## Setting the density of Pt6Si5 (P2_1/m) by means of the strain along [010] under uniaxial stress

At what strain along [010] under uniaxial stress does the density of Pt6Si5 (P2_1/m) come to 13.004 g/cm³, within 0.007 g/cm³? Calculations with r2SCAN in VASP 6.6.1 provide the answer. I could run the calculations only at the following settings: -3, -2, -1 and 0 %.

At 0 %, the first calculation yielded 12.918 g/cm³. It is known that stretching a crystal usually lowers its density. Because the current value was too low, this pointed to -1 % as the next setting, and the run there gave 12.960 g/cm³. The last two runs, joined by a straight line, point to about -2.0 %. I therefore calculated at -2 % and obtained 13.004 g/cm³. With this value inside the tolerance, I ended the search, having made three runs.